Calculations with PET-OMat-S in UPET 0.3.1 are used to identify which of 11 crystals of three elements reaches a volume per atom of 18.805 Å³, within 0.500 Å³. The candidates are treated one at a time. The table below gives the known mean atomic mass of every candidate.

```
candidate,structure,mean atomic mass (u)
In2Ni3Ag3,Pm,91.2
NaLi7Se4,P-43m,32.3
Cu2IN,C2,67.0
ZrTa4N5,P-6m2,88.5
Zr3Hf2Pb,P-6m2,139.6
TiNb3O8,Immm,37.9
SiSnC8,P1,24.3
Al2AsP,Cm,40.0
Ge2Pb3S5,R-3m,92.7
MgCd3Se4,Cmmm,84.7
WMoO5,I4mm,51.4
```

Among crystals of three elements, previous calculations indicate that a higher mean atomic mass usually goes with a larger volume per atom. This trend informs which candidate to examine next. For TiNb3O8, the first crystal examined, the result is 11.901 Å³. The result falls short of the target, and the search turns to a higher mean atomic mass. The choice is MgCd3Se4, at 84.7 u, which yields 23.119 Å³. A linear estimate from the last two results gives a mean atomic mass of about 66.7 u. Cu2IN is nearest among those left. Its mean atomic mass is 67.0 u, and it gives 20.029 Å³. The target should lie near a mean atomic mass of 60.0 u, by a straight line through the last two results. WMoO5 has 51.4 u, the nearest value left. The calculation gives 18.676 Å³. The result identifies this crystal as the one sought, which concludes the search.